Sought is the one among 14 crystals that contain thallium whose formation energy equals -3.20 eV/atom within 0.08 eV/atom. Each candidate is calculated in turn with PBE+U using VASP 6.6.1. For each candidate, the table gives the known mean atomic mass.

```
candidate      structure  mean atomic mass (u)
VTlGe3O9           P-6c2                    44
V2Tl2FeO8           P4bm                    53
Gd2In14Tl2Ru7       Cmmm                   122
NaMnTl2F6         I4/mmm                    60
KMn2Tl2F7         I4/mmm                    58
Tl2FeNiO4           C2/c                    73
GdIn8TlSe6          I4/m                   110
TlNiO2          P6_3/mmc                    74
Mn8TlO13             R-3                    39
MnTl2F6         P4_2/mnm                    64
Mn3Tl2Te6O18         P-1                    56
ZrTlNiF7            Cmcm                    49
AlTlNiF6           P-31c                    45
MnTlCuO2            Pnma                    71
```

Since earlier results for crystals that contain thallium show a higher formation energy mostly where the mean atomic mass is higher, the candidates are chosen with this in mind. For GdIn8TlSe6, the first candidate, the result is -0.70 eV/atom. Since the result is too high, the next candidate has a lower mean atomic mass. ZrTlNiF7, with 49 u, gives -3.18 eV/atom. The target is met by ZrTlNiF7, at -3.18 eV/atom.